# Determination of the biaxial strain in the (001) plane that gives LuAu (CsCl type) a prescribed mean nearest-neighbour distance

The question considered here is at which biaxial strain in the (001) plane the mean nearest-neighbour distance of LuAu (CsCl type) reaches 3.028 Å, to within 0.001 Å. It is answered by calculations with PBEsol in VASP 6.6.1. Only the settings 0, +1, +2 and +3 % are accessible to calculation.

Starting at +3 %, one obtains 3.042 Å.

The value obtained so far is too high. Since stretching a crystal usually moves its atoms apart, the next run is made at +2 %, which gives 3.028 Å. The deviation from the target is within the tolerance, and the search ends here.